Screening crystals that contain indium by mean nearest-neighbour distance

Goal: among 11 crystals that contain indium, one with a mean nearest-neighbour distance of 1.99 Å, within 0.04 Å. Candidates run one by one with AM05 in VASP 6.6.1.

Mean atomic mass, already known, for each candidate:

```json
[
  {"candidate": "GaInP2 (R-3m)", "mean atomic mass (u)": 61.62},
  {"candidate": "BaMgIn3 (I-4m2)", "mean atomic mass (u)": 101.22},
  {"candidate": "InPbO2 (P4/mmm)", "mean atomic mass (u)": 88.50},
  {"candidate": "Co3InN (Pm-3m)", "mean atomic mass (u)": 61.13},
  {"candidate": "InCuO2 (P6_3/mmc)", "mean atomic mass (u)": 52.59},
  {"candidate": "InN (wurtzite)", "mean atomic mass (u)": 64.41},
  {"candidate": "Y2AlIn3N6 (Cm)", "mean atomic mass (u)": 52.77},
  {"candidate": "ScIn3 (Cu3Au type)", "mean atomic mass (u)": 97.35},
  {"candidate": "AlInO3 (cubic perovskite)", "mean atomic mass (u)": 37.96},
  {"candidate": "InAuSn (I4/mmm)", "mean atomic mass (u)": 143.50},
  {"candidate": "In3BP2N2 (P-4m2)", "mean atomic mass (u)": 55.65}
]
```

In earlier results for crystals that contain indium, the mean nearest-neighbour distance is mostly larger when the mean atomic mass is higher. This is used to pick candidates.

The first candidate, GaInP2, gives 2.60 Å.

To bring the result down, AlInO3 was tried, having a lower mean atomic mass of 37.96 u. It gives 1.99 Å.

Done: AlInO3 gives 1.99 Å, in two runs.